To find the biaxial strain in the (11-20) plane at which Si2Ge (P3m1) attains a mean nearest-neighbour distance of 2.347 Å, within 0.002 Å, we performed a series of PBEsol calculations with the unnamed code. Since runs are possible only at -2.4, -1.6, -0.8 and 0 %, the answer is restricted to these values.

We began at -0.8 %, where the calculation yields 2.359 Å. It is known that stretching a crystal usually moves its atoms apart. As the current result was too high, this pointed to -2.4 % as the next setting, and the run there gave 2.335 Å.

Drawing a straight line through the last two points suggests that the target is reached at roughly -1.60 %. At the nearest available setting, -1.6 %, the calculation yields 2.346 Å. This value lies within the tolerance, so the search was complete after three runs.